Matching a wanted elastic constant C11 among crystals of space group P3m1 that contain nitrogen

I had 9 crystals of space group P3m1 that contain nitrogen and wanted one with an elastic constant C11 of 576.08 GPa, give or take 10.00 GPa. Using r2SCAN in the unnamed code, I calculated the elastic constant C11 for one candidate after another. The table below lists the formation energy for every candidate, taken from earlier calculations.

```
candidate  formation energy (eV/atom)
Hf2TaC2N                      −1.2305
YAlInN3                       −0.9181
TiV2MoN4                      −1.1569
ZrZnN2                        −1.1249
B2PN                          −0.2859
Ga2PN                         −0.2887
Al2PN                         −0.8144
AlGaIn4N6                     −0.3552
HfWN                          −0.7196
```

Earlier results offer a useful hint for crystals of space group P3m1 that contain nitrogen. Those with a higher formation energy mostly have a lower elastic constant C11, so I chose with that in mind.

I started with Ga2PN, which gives 193.89 GPa. Falling short of the target, I turned to a crystal with a lower formation energy, TiV2MoN4 at −1.1569 eV/atom. It gives 571.15 GPa. That meets the target of 576.08 GPa, so this crystal is the one.